### Search among crystals of space group P2_1/m for a wanted maximum zone-centre phonon frequency without LO shift

Which of 12 crystals of space group P2_1/m has a maximum zone-centre phonon frequency without LO shift of 338 cm⁻¹, within 30 cm⁻¹? To answer this, the maximum zone-centre phonon frequency without LO shift was calculated for one candidate at a time with PET-OMat-S in UPET.

The mean nearest-neighbour distance of each candidate, known from earlier calculations, is listed in the following table.

\begin{tabular}{lr}
\hline
candidate & mean nearest-neighbour distance (Å) \\
\hline
SiGeSnN4 & 1.82 \\
Co2NiPd & 2.48 \\
Si3P2N2 & 1.89 \\
HfSnS4 & 2.56 \\
RuRe3 & 2.70 \\
Sn2PbTe2Se & 3.10 \\
ZrTiSi2 & 2.55 \\
NiPdGe2 & 2.42 \\
Ti2NiRuSi2 & 2.44 \\
CuAg2Sn & 2.78 \\
NiPdSn2 & 2.61 \\
Ru2SiGe & 2.46 \\
\hline
\end{tabular}

Since, for crystals of space group P2_1/m, a larger mean nearest-neighbour distance has mostly been found together with a lower maximum zone-centre phonon frequency without LO shift, this trend served as a guide for the choice.

To begin, CuAg2Sn is taken, giving a maximum zone-centre phonon frequency without LO shift of 161 cm⁻¹. Since the value falls short, a candidate with a smaller mean nearest-neighbour distance comes next. That is HfSnS4 (2.56 Å), which gives 326 cm⁻¹. This crystal is therefore the one sought, and the search ends here.